This section determines the thickness of a film with (11-20) faces for which the electron affinity of ZnCd3Te2Se2 (P3m1) is 4.144 eV within 0.030 eV. All runs use PBE in the unnamed code. Runs are available at 4.4, 6.7, 8.9 and 11.1 Å and at no intermediate or further settings.

Starting at 4.4 Å, the calculated value is 3.480 eV. With the first run at the edge of the range giving too low a value, the search could only move in one direction. 8.9 Å was therefore used next and gave 4.017 eV. The direction was right, but a larger step is needed. At 11.1 Å, the result is 4.128 eV. This is sufficiently close to the target of 4.144 eV, so the search ends after three runs.

The runs described above are listed in the following table in order of execution.

<table>
<tr><th>thickness (Å)</th><th>electron affinity (eV)</th></tr>
<tr><td>4.4</td><td>3.480</td></tr>
<tr><td>8.9</td><td>4.017</td></tr>
<tr><td>11.1</td><td>4.128</td></tr>
</table>